Sheets that contain tellurium: locating a crystal with a prescribed effective electron mass

Among 16 sheets that contain tellurium, the aim was to find one with an effective electron mass of 0.21 mₑ within 0.02 mₑ. The effective electron mass was calculated for one candidate at a time with rev-vdW-DF2 in VASP 6.6.1.

The table below gives the band gap for each candidate, as obtained in previous calculations.

```
candidate,form,band gap (eV)
W2TeSe2S,2 layers,0.75
ZnBi2Te4,single layer,0.55
WMoTe2S2,3 layers,1.05
Bi2Sb2Te5S,2 layers,0.42
In6TeSe2S3,2 layers,0.97
BiSb3Te5Se,2 layers,0.36
WMoTeSe3,2 layers,0.93
Pb2TeSe,single layer,0.89
SnSb2Te4,2 layers,0.34
CdMoTeO6,single layer,3.21
Ga4TeSeS2,2 layers,0.85
HfPt3Te4Se4,single layer,0.32
BiSb5Te7Se2,2 layers,0.32
Bi3SbTe6,2 layers,0.48
GeSnSb4Te8,single layer,0.55
Ga3In3Te2Se4,single layer,1.16
```

Among sheets that contain tellurium, earlier results showed that the effective electron mass was mostly larger where the band gap was larger, and candidates were chosen accordingly.

Starting with BiSb3Te5Se, we obtained 0.09 mₑ. Since the value fell short of the target, the next candidate had a larger band gap. This was ZnBi2Te4 (0.55 eV), which gave 0.22 mₑ. This matched the target of 0.21 mₑ within the tolerance, so this crystal was the one being looked for.